The task is to pick, from 10 crystals that contain magnesium, the one whose minimum direct gap is 5.4 eV within 0.1 eV. We work through the candidates one by one, using BLYP in Quantum ESPRESSO 7.5. The geometry of each crystal comes from an earlier relaxation with PBEsol, a separate method.

Here is the mean atomic mass of each candidate, known before the search begins.

| candidate | mean atomic mass (u) |
|---|---|
| MgBe3Te4 (P-43m) | 70 |
| MgS (P6_3mc) | 28 |
| Mg4TeSeS2 (P3m1) | 46 |
| MgGeN2 (R3m) | 31 |
| MgZn3Te4 (P-43m) | 91 |
| Mg2SiO4 (spinel) | 20 |
| MgGa2GeN4 (I-4) | 37 |
| MgIn2S4 (spinel) | 55 |
| MgCd3Te4 (P-43m) | 109 |
| MgV2O6 (C2/m) | 25 |

Among crystals that contain magnesium, earlier results show that the minimum direct gap is mostly smaller when the mean atomic mass is higher. This guides our choice of candidate. Our first calculation is for MgBe3Te4, with a result of 2.3 eV. The result is below the target. Following the rule of thumb, we move to a lower mean atomic mass and choose Mg2SiO4 (20 u), which gives 5.3 eV. We are now close enough to the target of 5.4 eV, and this crystal is the one we wanted.